The aim is to determine the pressure for which Al3Ga3AsP5 (P1) attains a lattice parameter c of 7.7740 Å, within a tolerance of 0.0030 Å. The calculations are carried out in VASP with PBE. Calculations are available only at the following settings: 0, 0.5, 1, 1.5 and 2 GPa.

A first calculation at 1 GPa returns 7.8064 Å. So far the result is too high. It is known that pressure usually shortens the lattice parameters. The search therefore moves to 2 GPa, which yields 7.7752 Å. This is close enough to the target of 7.7740 Å to satisfy the tolerance. The search therefore ends, having required two runs.